We seek the share of N replaced by As at which GaN (wurtzite) has a lattice parameter c of 6.52 Å, to within 0.07 Å. The lattice parameter c is calculated with PBEsol using the unnamed plane-wave code. Consider only 0, 33.3, 50, 83.3 and 100 %, since runs at any other setting are not possible here.

We begin at 50 % and obtain 5.83 Å. Too low. To learn which way to move, a second run follows at 0 %, giving 5.19 Å. The previous change went the wrong way. Going to the other side, at 83.3 %, gives 6.32 Å. From the last two runs, a linear estimate gives 98 %. The run at the nearest setting, 100 %, yields 6.57 Å. This lies within the tolerance, and the search ends.